Finding the biaxial strain in the (0001) plane that gives SiO2 (P6_322) a chosen band gap

This section searches for the biaxial strain in the (0001) plane that brings the band gap of SiO2 (P6_322) to 5.388 eV, to within 0.007 eV, using PBE calculations in VASP 6.6.1. Calculations can be run only at the settings -1.2, 0, +1.2 and +2.4 %, so the answer has to be taken from among these values.

A first run is made at 0 %. It gives 5.443 eV. With the result too high and only one point so far, a second run at −1.2 % is needed. It yields 5.476 eV. A linear estimate from the last two results places the target near +2.0 %, so the next run is at +2.4 %, the closest setting. It gives 5.375 eV. The runs at 0 % and +2.4 % bracket the target. The next run, at +1.2 %, gives 5.409 eV. Between +1.2 % and +2.4 %, two neighbouring settings, the result passes the target of 5.388 eV, yet neither run lands within the tolerance. The best available setting is +2.4 %, which gives 5.375 eV. Joining the two results with a straight line suggests about +1.9 %.